Which of 11 crystals of three elements has a shear modulus of 103 GPa, within 5 GPa? To find out, I calculated the shear modulus with HSE06 in VASP for one candidate after another. From earlier calculations I already have the volume per atom of every candidate. They are listed here:

| candidate | structure | volume per atom (Å³) |
|---|---|---|
| CsZnAs | P-6m2 | 30.974 |
| CdSiSb2 | I-42d | 30.206 |
| HfIrSb | half-Heusler | 20.531 |
| NaTaO3 | cubic perovskite | 12.243 |
| B2AsN | P-4m2 | 9.418 |
| Mg4TeS3 | Cm | 25.069 |
| SrSnO3 | cubic perovskite | 13.374 |
| ScCuS2 | R-3m | 21.985 |
| LiTaO3 | cubic perovskite | 12.083 |
| LiMgAs | half-Heusler | 19.463 |
| KTaO3 | cubic perovskite | 12.685 |

The choice of candidates follows earlier results for crystals of three elements: there, those whose volume per atom is larger mostly have a shear modulus that is lower.

The first candidate was KTaO3. Its shear modulus came out as 138 GPa. The result was above the target, so the next run was LiMgAs, with its larger volume per atom of 19.463 Å³. It gave 40 GPa. A straight line through the last two results puts the target at a volume per atom of about 15.106 Å³. Of the candidates left, SrSnO3 comes nearest with 13.374 Å³, and it gave 100 GPa. This crystal is the one I was looking for, so the search ends here.